**Dependence of the lattice parameter b of HfTeSe (C2/m) on the pressure**

The aim is to find the pressure at which the lattice parameter b of HfTeSe (C2/m) reaches 3.81 Å, within 0.01 Å. Calculations with rVV10 in the unnamed code are used to answer this. Calculations are available only at the settings 0, 2, 4 and 6 GPa.

At 0 GPa, the first calculation yields 3.91 Å. The value so far is too high. Since pressure usually shortens the lattice parameters, the next run used 2 GPa, which gave 3.85 Å.

From the last two runs, a linear estimate puts the target at roughly 3.3 GPa. At 4 GPa, the nearest setting available, the result is 3.81 Å. This is close enough to the target of 3.81 Å, and the search stops.